This entry tracks the search for the share of S replaced by N that brings the density of ScS (rock salt) to 3.94 g/cm³, within 0.05 g/cm³, using MACE-MPA-0 calculations in MACE 0.3.16. Runs exist for 0, 33.3, 66.7 and 100 % and for no other settings.

The first run, at 100 %, gives 4.25 g/cm³. An extreme setting was tried first. The value there is too high. Only one direction is left open. Setting 33.3 % is run next. It yields 3.79 g/cm³. Going by a straight line through the last two runs, the target should be at about 55 %. Running at the nearest setting, 66.7 %, gives 4.06 g/cm³. This search has no setting that works. The target of 3.94 g/cm³ sits between the results for 33.3 % and 66.7 %, which are next to each other among the available settings, and neither is close enough. Of the two, 66.7 % comes nearest with 4.06 g/cm³. A linear interpolation gives about 52 % for the target.